Adjusting share of Si replaced by Ge to reach a target Young's modulus in Si (diamond)

The aim is to find the share of Si replaced by Ge at which the Young's modulus of Si (diamond) reaches 153.1 GPa, within 3.0 GPa, using PBE calculations in VASP. At present, the calculations can be carried out at 0, 25, 50, 75 and 100 % only.

At 75 %, the first result is 123.5 GPa. Since the value is too low and a single run gives no direction, 50 % is tried next, with a result of 136.1 GPa. Following a linear estimate from the last two results, the target lies near 16 %, so the next run is at 25 %. It gives 143.4 GPa. Next comes 0 %, further along the same direction, because the last step was too small. The result is 152.3 GPa. Here the result falls within the tolerance around the target 153.1 GPa, and the search ends.